Here we search 12 crystals of 5 elements for an effective hole mass of 1.315 mₑ, allowing 0.050 mₑ. The calculations use PBE in VASP and treat one candidate at a time. Before starting, it helps to recall the minimum direct gap of the candidates, known from earlier calculations:

| candidate | minimum direct gap (eV) |
|---|---|
| CuAg2TeS3I (Cm) | 0.73 |
| CsSnIBrCl (P4/mmm) | 0.44 |
| Cs2SnPbBr3Cl3 (Pm) | 1.43 |
| BaLiScTeO6 (F-43m) | 1.48 |
| KScTaBiO6 (P4mm) | 2.08 |
| KLaZrHfO6 (I-4) | 3.81 |
| LaTiAlPbO6 (F-43m) | 2.75 |
| HfTiSi2N4O2 (P1) | 2.47 |
| KLaTaBiO6 (P4mm) | 1.70 |
| ScAlGaBiO6 (R3) | 3.17 |
| Al5GaSb4AsP (Pm) | 0.46 |
| Y4Sc2AlInN8 (Pm) | 0.68 |

Earlier results for crystals of 5 elements show that those with a larger minimum direct gap mostly have a larger effective hole mass. We use this to guide the choice of candidates.

For Y4Sc2AlInN8, the first crystal we calculate, the effective hole mass is 0.667 mₑ. Since the value is too low, the next candidate should have a larger minimum direct gap. We take KScTaBiO6, with 2.08 eV, which gives 1.282 mₑ. This crystal is the one we were looking for, so the search ends here.